At which share of Co replaced by Pt does the mean nearest-neighbour distance of Co (fcc) reach 2.53 Å, within 0.02 Å? Calculations with r2SCAN in VASP answer this. The possible settings are 0, 12.5, 50, 87.5 and 100 %. Values between them were not calculated.

At 0 %, the first result is 2.48 Å. A result that is too low at an extreme setting leaves settings on one side only. The search therefore continued with 50 %. This run gave 2.66 Å. A straight line through the last two runs reaches the target at about 14 %. The nearest available setting is 12.5 %. It gives 2.54 Å. This is close enough to the target. The search took three runs in all.

The table below lists all runs described above, in the order in which they were made.

| share replaced (%) | mean nearest-neighbour distance (Å) |
|---|---|
| 0 | 2.48 |
| 50 | 2.66 |
| 12.5 | 2.54 |